This search looks for the thickness of a hydrogen-capped film with (10-10) faces that gives SiGe3 (P6_3mc) an ionisation energy of 4.85 eV, with a tolerance of 0.03 eV. All runs use HSE06 in VASP. The crystal structures were relaxed beforehand with PBEsol. Runs are available only at 3.4, 6.9, 10.3 and 13.7 Å.

The first run, at 13.7 Å, gives 4.76 eV. The starting setting lay at the limit of the range, and its value was below the target. All remaining candidates lay on one side of it. 10.3 Å was tried next and gave 4.84 eV. This is within the tolerance. The search ends after two runs.